Target: an in-plane stress of -2.97 GPa for BaSrTi2O6 (Amm2), within 0.40 GPa. Setting varied: biaxial strain in the (010) plane. Each run is calculated with PBEsol in Quantum ESPRESSO. Runs are available only at the following settings: -1, -0.5, +0.5 and +1 %.

At +1 %, the first run yields 3.22 GPa. The result is too high, and because more stretching needs more tensile stress, the search moves to -0.5 %. This run gives -1.81 GPa. The last two runs define a straight line that meets the target at about -0.85 %. The nearest possible setting, -1 %, yields -3.70 GPa. Between -1 % and -0.5 % the result passes the target of -2.97 GPa, but both values stay outside the tolerance and no further setting is available. The best result is -3.70 GPa, at -1 %. A straight line through the two results reaches the target at about -0.81 %.